Targeting a specified lattice parameter a in ZnSnO3 (R32) through control of pressure

Calculations with PBEsol, performed in GPAW, are used to determine the pressure at which the lattice parameter a of ZnSnO3 (R32) equals 5.193 Å to within 0.005 Å. Within this study, a crystal can be evaluated at 0, 5, 10 and 15 GPa only.

The search begins at 5 GPa, where the result is 5.225 Å.

The result up to this point is too high. Given that pressure usually shortens the lattice parameters, the setting 10 GPa is examined next. It gives 5.190 Å.

With this result inside the tolerance, the search is complete after two runs.

An interpolation between runs places the exact value of 5.193 Å at approximately 9.57 GPa.